At which share of Au replaced by In does the mean nearest-neighbour distance of Au (bcc) reach 2.852 Å, within 0.020 Å? This is answered here by calculations with PET-OMAD-S in UPET. For reference, the available settings are 0, 25, 50, 75 and 100 %, and no others.

At 50 %, the first calculation yields 2.965 Å. The value is above the target, and a single run cannot tell the direction, so we try 25 % next. The result is 2.857 Å. This falls within the tolerance, so the search is complete.